## Adjustment of strain along [001] under uniaxial stress to set the minimum direct gap of TiSiO4 (P2)

The aim was to find the strain along [001] under uniaxial stress at which the minimum direct gap of TiSiO4 (P2) reached 4.049 eV, within 0.002 eV. This was answered with PBEsol calculations in the unnamed code. Runs were possible only at the following settings: -3, -1.5, 0, +1.5 and +3 %.

The run at 0 % came first and gave 4.043 eV. Too low so far. One run alone could not show the direction, and a second was made at −3 %, with 4.060 eV. From the last two runs, a linear estimate pointed to about −1.1 %. At −1.5 %, the nearest setting available, the result was 4.053 eV. No setting met the tolerance. The target of 4.049 eV lay between the results for the neighbouring settings −1.5 % and 0 %, but neither was close enough. The closer of the two was −1.5 %, with 4.053 eV. A straight line between the two results reached the target at about −0.9 %.